**On the pressure required for a given volume per atom of Ga2SbAs (P-4m2)**

The aim is to find the pressure at which the volume per atom of Ga2SbAs (P-4m2) equals 26.31 Å³, within a tolerance of 0.05 Å³. The calculations use PET-OMat-S in UPET. The set of settings at which calculations were possible is limited to 0, 0.5, 1 and 2 GPa.

The first calculation, at 0 GPa, gives 26.84 Å³. The search has so far produced a value that is too high. As pressure lowers the volume per atom, the next run is made at 0.5 GPa, which returns 26.58 Å³. The last two results, joined by a straight line, indicate a setting of about 1.02 GPa. The next run uses the closest available value, 1 GPa, and gives 26.34 Å³. The target is thus reached within the tolerance, and the search ends here.